## Fe2NiPtB4 (Pm): finding the right biaxial strain in the (001) plane for a target mean nearest-neighbour distance

Looking for the biaxial strain in the (001) plane that puts the mean nearest-neighbour distance of Fe2NiPtB4 (Pm) at 1.961 Å to within 0.002 Å, using PBEsol calculations in VASP. The available settings are limited to -3, -2, -1 and 0 %, and the answer must be sought among these.

Run 1 at -3 % gives 1.938 Å. -2 % is the next setting to try, since the current value is too low and stretching a crystal usually moves its atoms apart. It comes out at 1.950 Å.

From a straight line through the two latest results, the target should be near -1.1 %. At -1 %, the closest option, the result is 1.961 Å. This falls within the tolerance of the target, and the search ends after three runs.